# Searching crystals that contain sulfur for a given band gap

Our goal is to find, among 11 crystals that contain sulfur, a crystal with a band gap of 1.78 eV, to within 0.10 eV. The band gap is calculated with OFR2 in VASP 6.6.1, one candidate at a time.

Each candidate's formation energy is already known from earlier calculations, and the table collects them:

| candidate | structure | formation energy (eV/atom) |
|---|---|---|
| Cd6SeS5 | P3m1 | -0.719 |
| Na2AlGaS4 | I-4 | -1.179 |
| Ba5Se4S | Immm | -2.234 |
| Sr2CaS3 | P-3m1 | -2.308 |
| AlGaAg2S4 | I-4 | -0.713 |
| Zn6SeS5 | P3m1 | -0.873 |
| HgS | rock salt | -0.095 |
| Bi4TeSO4 | Cmmm | -0.983 |
| AlGaAu2S4 | I-4 | -0.534 |
| Mg5Se4S | Immm | -1.371 |
| Ba3CaRu2S9 | P-3m1 | -1.193 |

Earlier results for crystals that contain sulfur show that those with a higher formation energy mostly have a smaller band gap, and we use this to guide the choice.

We begin with AlGaAg2S4. The calculation gives 1.61 eV.

With the value below the target, Zn6SeS5 is tried next for its lower formation energy of -0.873 eV/atom. The result is 1.79 eV.

That settles it: this is the crystal we were looking for, found after two runs.